On the strain along [010] under uniaxial stress needed for a given minimum direct gap in AlGa2InO6 (Cm)

To find the strain along [010] under uniaxial stress that brings the minimum direct gap of AlGa2InO6 (Cm) to 2.077 eV within 0.007 eV, runs with LDA in SIESTA are made at several settings. Prior to the calculations, PBEsol was used to relax the crystal structures. Runs could be performed at 0, +1, +2 and +3 % and at no other settings.

The first run, at 0 %, gives 2.204 eV. With the first run placed at the extreme end of the range and its result too high, the search could only move in one direction. +1 % was therefore tried next, giving 2.164 eV. The last two runs, joined by a straight line, point to about +3.2 %. The closest available setting, +3 %, gives 2.072 eV. The target is reached at +3 %, which gives 2.072 eV.

In the table that follows, the runs discussed above are given in chronological order.

| strain (%) | minimum direct gap (eV) |
|---|---|
| 0 | 2.204 |
| 1 | 2.164 |
| 3 | 2.072 |